We look for a crystal with an elastic constant C11 of 59.96 GPa, give or take 10.00 GPa, among 13 elemental crystals. The elastic constant C11 is computed for one candidate after another, with PET-MAD-S 1.6 in UPET 0.3.1.

For each candidate, the volume per atom from earlier calculations is as follows.

```json
[
  {"candidate": "Mg", "structure": "bcc", "volume per atom (Å³)": 22.492},
  {"candidate": "Zr", "structure": "bcc", "volume per atom (Å³)": 23.179},
  {"candidate": "Ta", "structure": "bcc", "volume per atom (Å³)": 18.127},
  {"candidate": "Mg", "structure": "hcp", "volume per atom (Å³)": 22.767},
  {"candidate": "As", "structure": "Pm-3m", "volume per atom (Å³)": 19.957},
  {"candidate": "C", "structure": "diamond", "volume per atom (Å³)": 5.623},
  {"candidate": "V", "structure": "bcc", "volume per atom (Å³)": 13.472},
  {"candidate": "Sb", "structure": "fcc", "volume per atom (Å³)": 27.113},
  {"candidate": "Au", "structure": "bcc", "volume per atom (Å³)": 17.822},
  {"candidate": "Ti", "structure": "fcc", "volume per atom (Å³)": 17.731},
  {"candidate": "W", "structure": "bcc", "volume per atom (Å³)": 15.937},
  {"candidate": "Ca", "structure": "fcc", "volume per atom (Å³)": 43.123},
  {"candidate": "Pd", "structure": "P6_3/mmc", "volume per atom (Å³)": 14.944}
]
```

Past results for elemental crystals point the way: a larger volume per atom has mostly come with a lower elastic constant C11, and the choice follows from that.

The search begins with Sb. Its elastic constant C11 is 40.06 GPa. That is too low, so a crystal with a smaller volume per atom is next: Zr, whose volume per atom is 23.179 Å³. It gives 55.32 GPa. With that, the crystal we were after is found, after two runs.